I used PET-OMat-S in UPET 0.3.1 to find which of 9 crystals that contain aluminium reaches a maximum zone-centre phonon frequency without LO shift of 630.7 cm⁻¹. The tolerance was 6.0 cm⁻¹, and each run covered one candidate. From earlier calculations we have the volume per atom for each candidate:

| candidate | structure | volume per atom (Å³) |
|---|---|---|
| Al3NiCu3 | Cm | 12.7 |
| TiAl4CoNi2 | Pm | 14.2 |
| Zn3Al5Au4 | P-42m | 18.8 |
| Nb3AlCN3 | Pmm2 | 10.7 |
| LuHfNbAl | Pmm2 | 21.1 |
| Al3CoAgPt | P4mm | 14.3 |
| Nb3Al5 | P4/mmm | 16.6 |
| MnAl2ReGe2 | P-4m2 | 16.0 |
| AlP | Pa-3 | 19.1 |

The choice was guided by earlier results for crystals that contain aluminium. In those, a larger volume per atom mostly came with a lower maximum zone-centre phonon frequency without LO shift.

The search began with AlP. That gives 427.7 cm⁻¹. This falls short. Al3NiCu3 has a smaller volume per atom, 12.7 Å³, so I tried it next. It gives 370.7 cm⁻¹. The rule of thumb doesn't hold for Al3NiCu3. Its result moved away from the target, so volume per atom is not the whole story. Being too low, the result points towards a smaller volume per atom. The choice falls on Nb3AlCN3 (10.7 Å³), which gives 632.2 cm⁻¹. This is the one. The search among the crystals stops here.